Screening of crystals that contain indium for a given minimum direct gap

Which of 14 crystals that contain indium has a minimum direct gap of 1.52 eV, within 0.10 eV? Minimum direct gap is calculated for one candidate at a time with r2SCAN in GPAW 26.7.0. The table lists the volume per atom of every candidate, taken from earlier calculations.

| candidate | structure | volume per atom (Å³) |
|---|---|---|
| ZnIn2Se4 | Aem2 | 27.31 |
| AgInTe2 | P-4m2 | 33.82 |
| Al2InAsP2 | I-4m2 | 22.96 |
| GaIn2AsP2 | Imm2 | 24.68 |
| AlIn3N4 | Pc | 14.11 |
| YAlInN3 | Imm2 | 11.95 |
| AlIn2P3 | I-4m2 | 23.82 |
| SrIn2P2 | P6_3/mmc | 26.34 |
| InCu2BTe4 | I-4 | 25.76 |
| AlIn2As2P | I-4m2 | 25.57 |
| Sc3Zn2InO8 | R-3m | 12.07 |
| VIn2PO8 | Amm2 | 12.84 |
| InAlN2 | P-4m2 | 12.81 |
| InTlS2 | R-3m | 24.14 |

In earlier results for crystals that contain indium, volume per atom and minimum direct gap mostly move in opposite directions: a larger volume per atom means a smaller minimum direct gap. This informs which candidate is tried.

1. The search starts with Al2InAsP2, which gives 2.14 eV.
2. The result exceeds the target. The next choice, SrIn2P2, has a larger volume per atom of 26.34 Å³ and gives 0.74 eV.
3. A straight line through the last two results puts the target at a volume per atom of about 24.46 Å³. Of the candidates left, GaIn2AsP2 comes nearest, at 24.68 Å³, and it gives 0.97 eV.
4. This is too low, so a crystal with a smaller volume per atom is next: AlIn2P3, with 23.82 Å³. It gives 1.77 eV.
5. The value is too high. InTlS2, whose volume per atom is larger at 24.14 Å³, is calculated next and gives 1.59 eV.

Search complete: this crystal meets 1.52 eV.